It is to be determined at which pressure the lattice parameter a of InAgAu2Sn (P3m1) reaches 4.5888 Å, within 0.0040 Å. This is answered by calculations with PBE in GPAW 26.7.0. No setting other than 0, 2, 4 and 6 GPa can be used in a run.

The search is started at 6 GPa, where 4.5442 Å is found.

So far the result is too low. It is known that pressure usually shortens the lattice parameters. The search is therefore moved to 4 GPa, and 4.5640 Å is obtained.

The last two runs are joined by a straight line, which meets the target at roughly 1.5 GPa. A run at 2 GPa, the nearest available setting, yields 4.5893 Å.

The target is thereby met within the tolerance, so no further runs are made.